**Adjusting strain along [100] under uniaxial stress to reach a target volume per atom in Sn2OF2 (P4_2/nmc)**

Goal: find the strain along [100] under uniaxial stress at which the volume per atom of Sn2OF2 (P4_2/nmc) equals 17.558 Å³ to within 0.020 Å³. Method: PET-MAD-S 1.6 calculations in UPET. Only the following settings can be used in a run: 0, +1, +2 and +3 %.

The first run, at 0 %, gives 17.216 Å³. The next run uses +2 % and gives 17.419 Å³. This choice follows from two facts: the value so far is too low, and stretching a crystal usually gives it more volume. A straight line through the last two runs reaches the target at about +3.4 %. The nearest available setting is +3 %, and it gives 17.562 Å³. The result meets the target of 17.558 Å³ within the tolerance. The search stops here.

Here are all the runs from the steps above, in the order in which they were made.

| strain (%) | volume per atom (Å³) |
|---|---|
| 0 | 17.216 |
| 2 | 17.419 |
| 3 | 17.562 |